The question is which of 14 crystals that contain gallium comes within 0.40 GPa of an estimated Vickers hardness of 8.59 GPa. Calculations with MACE-MPA-0 in MACE check one candidate at a time. Earlier calculations give the bulk modulus of each candidate:

```
candidate     structure  bulk modulus (GPa)
Al2GaInP2N2          Pm                 102
Ga6Sb2P3N          P3m1                  63
AlGa4N5             I-4                 157
AlGa3P2N2            Pm                  85
GaB3SbAs3          Pmm2                 100
GaB2As2P           P3m1                  99
Al2Ga6As7N         P3m1                  73
Al3Ga2AsP4          R3m                  88
Ga5As2P2N           R3m                  75
AlGaBP3            Imm2                  87
GaIn2N3              Cm                 124
Al3Ga2InN6         P31m                 168
GaInN2            P-4m2                 121
AlGa3In2AsP5         Cm                  75
```

The choice follows a trend seen in earlier results for crystals that contain gallium. Those with a higher bulk modulus mostly have a higher estimated Vickers hardness.

The candidate AlGa3P2N2 goes first and gives 6.70 GPa. That is too low, so the next candidate has a higher bulk modulus: Al2GaInP2N2, at 102 GPa. It gives 5.90 GPa. Against the rule of thumb, Al2GaInP2N2 lands further from the target. The bulk modulus is clearly not the only factor. Since the value is too low, we choose GaInN2, whose bulk modulus is higher at 121 GPa. Its result is 8.81 GPa. This crystal meets the target of 8.59 GPa. The search ends after three runs.